The search concerns 11 crystals of three elements. The aim is to find one with a band gap of 1.19 eV ± 0.08 eV, calculating the candidates one at a time with optB88-vdW in VASP 6.6.1. The geometries come from an earlier relaxation with r2SCAN. For all candidates, the mean atomic mass is known in advance. The values are as follows.

| candidate | structure | mean atomic mass (u) |
|---|---|---|
| Cd3SeS2 | Imm2 | 80.1 |
| Cu3Ag3Sn2 | Pmm2 | 94.0 |
| ZnCdTe2 | Pmc2_1 | 108.2 |
| InAlN2 | Pna2_1 | 42.5 |
| Ca2RuO4 | Cmce | 35.0 |
| HfTi3O8 | Cmmm | 37.5 |
| CuAuSn | I4/mmm | 126.4 |
| K2AgP | Cmcm | 54.3 |
| TaMoC2 | R3m | 75.2 |
| LiH2N | I-4 | 5.7 |
| GeSnC2 | Cm | 53.8 |

The choice is guided by earlier results for crystals of three elements. In these, a higher mean atomic mass mostly accompanies a smaller band gap. The calculation for InAlN2, the first candidate, yields 1.68 eV. This is too high, so a crystal with a higher mean atomic mass is next: K2AgP, with 54.3 u. It gives 1.23 eV. This is the crystal sought. The search ends after two runs.